Among 14 crystals that contain silicon, one with an electronic permittivity of 8.0, within 0.1, is sought. Candidates are calculated one at a time with PBEsol in VASP. The following table gives, for each candidate, the band gap obtained in earlier calculations.

| candidate | structure | band gap (eV) |
|---|---|---|
| HfSi2Ge2SnN8 | P1 | 1.53 |
| TiSiCO6 | P2 | 3.75 |
| SiO2 | P3_121 | 5.70 |
| Si3SnO8 | P2 | 3.71 |
| YInSi2O7 | C2 | 3.62 |
| Al2InSi3C3N3 | P31m | 2.90 |
| Zr2SiGeO8 | Cmm2 | 2.52 |
| Li2CdSiO4 | C2/m | 2.29 |
| Mg2SiSnO6 | Cm | 2.12 |
| Ba2SiO4 | I4/mmm | 2.93 |
| Zn3Si2GeC3S3 | P31m | 1.33 |
| Mg2TiSiO6 | Cm | 3.55 |
| TiSiN2O | Cc | 2.50 |
| Zr2SiSnO8 | Pmmm | 1.62 |

Earlier results for crystals that contain silicon show that those with a larger band gap mostly have a lower electronic permittivity. The choice of candidate follows this rule.

Starting with SiO2, the result is 2.5.

This result is too low, so a crystal with a smaller band gap is taken next: HfSi2Ge2SnN8, with a band gap of 1.53 eV. It gives 6.4.

The result is too low, which points to a smaller band gap. The next candidate is therefore Zn3Si2GeC3S3, with a band gap of 1.33 eV, and it gives 8.0.

The result meets the target of 8.0 within the tolerance, so this is the crystal sought.